The density of SrHf5 (P2/m) as a function of strain along [010] under uniaxial stress

Using r2SCAN in VASP, we search for the strain along [010] under uniaxial stress that gives SrHf5 (P2/m) a density of 10.642 g/cm³, within a tolerance of 0.006 g/cm³. In this set of calculations, runs are possible at 0, +0.75, +1.5 and +2.25 % and nowhere in between.

We start at 0 % and get 10.764 g/cm³.
We are too high at the moment. Recall that stretching a crystal usually lowers its density. Following that, we try +0.75 % next, which gives 10.719 g/cm³.
From a linear estimate, the target should lie near +2.03 %. The closest setting available is +2.25 %, giving 10.643 g/cm³.
This is within the tolerance, and no further runs are needed.